Among 10 crystals of four elements, which one has an effective hole mass of 2.3 mₑ, within 0.1 mₑ? To answer this, we calculate the effective hole mass with r2SCAN in VASP, one candidate after another.

The table below gives the minimum direct gap of each candidate, taken from earlier calculations.

```
candidate,minimum direct gap (eV)
KLaGeO4 (P4/nmm),2.52
Al2In2BP5 (Cm),1.15
Cd2Pb3Te3Se2 (Cm),1.46
Hf2TiSiO8 (Cmm2),2.55
NaLiY2S4 (Cm),2.27
Hf2SiPbO8 (Pm),1.95
LiTiAlPd (F-43m),1.31
MgBeHg2Te4 (P3m1),0.57
Al5AsP3N (R3m),0.40
ScGaIn4N6 (P3),1.21
```

Among crystals of four elements, a larger minimum direct gap mostly goes with a larger effective hole mass. We use this to guide the search.

The starting candidate is LiTiAlPd. The value obtained is 1.1 mₑ.

This is too low. The next candidate should have a larger minimum direct gap. We take Hf2TiSiO8, with a minimum direct gap of 2.55 eV. It gives 2.2 mₑ.

The search is complete after two runs. This is the crystal sought.